This record asks which of 10 crystals that contain cobalt has a net spin moment per atom of 1.3 μB, to within 0.1 μB. The net spin moment per atom is calculated for one candidate at a time with PBE in CP2K. Before these calculations, all geometries had been optimised using LDA. For each candidate, the density of states near the Fermi level is already known from earlier calculations and is given here.

| candidate | structure | DOS within 0.2 eV of the Fermi level (states/eV per atom) |
|---|---|---|
| CoNi2O3 | Immm | 0.97 |
| CoWAs | P4/nmm | 0.83 |
| FeCoNi2 | Cm | 0.82 |
| Fe2Co2Pt | I4mm | 0.64 |
| LiCdCo4Au2 | Pmmm | 0.97 |
| Co2Pd | CdI2 type | 0.78 |
| Fe2CoCu | Pmmm | 0.82 |
| CoRuAs | P4/nmm | 0.87 |
| Fe7Co | Im-3m | 0.80 |
| Fe3Co4Pt | I4/mmm | 0.59 |

The choice was guided by earlier results for crystals that contain cobalt: where the density of states near the Fermi level is higher, the net spin moment per atom is mostly smaller.

The first candidate is CoNi2O3, with a net spin moment per atom of 0.0 μB. The value is below the target, so Co2Pd is chosen for its lower density of states near the Fermi level of 0.78 states/eV per atom. Its result is 1.3 μB. This crystal is therefore the one sought, and the search ends here.